## Finding the biaxial strain in the (110) plane at which Sr3ZrTi2O9 (P4/mmm) reaches a wanted density

We look for the biaxial strain in the (110) plane at which Sr3ZrTi2O9 (P4/mmm) has a density of 5.06 g/cm³ (to within 0.01 g/cm³), using r2SCAN in VASP 6.6.1. Runs can be performed at -1, 0, +1 and +2 %, but not at any intermediate setting.

We start at 0 %, which gives 5.13 g/cm³. Given that stretching a crystal usually lowers its density, we step from a result that is too high to +2 %. There we find 5.00 g/cm³. By a linear estimate the target lies near +1.1 %. The nearest setting we can use is +1 %, which gives 5.06 g/cm³. This lies within the tolerance, which completes the search.